Here we look for a biaxial strain in the (0001) plane that brings the volume per atom of Zr2Hf2TiN5 (R-3m) to 11.078 Å³. The tolerance is 0.010 Å³. The runs use PBEsol in VASP 6.6.1. Keep the available settings in mind. They are -1, -0.5, 0, +0.5 and +1 %, and nothing in between.

The first try is at 0 %, and it gives 11.144 Å³. With the value too high, we look to what we know: stretching a crystal usually gives it more volume. This points to -1 %, which gives 11.012 Å³.

Draw a straight line through the last two results. It hits the target near -0.50 %. We run at -0.5 %, the closest setting we have, and get 11.078 Å³. This is close enough to the target of 11.078 Å³, and we stop after three runs.

All the runs above are gathered in the next table. The order is the order in which they were run.

| strain (%) | volume per atom (Å³) |
|---|---|
| 0 | 11.144 |
| -1 | 11.012 |
| -0.5 | 11.078 |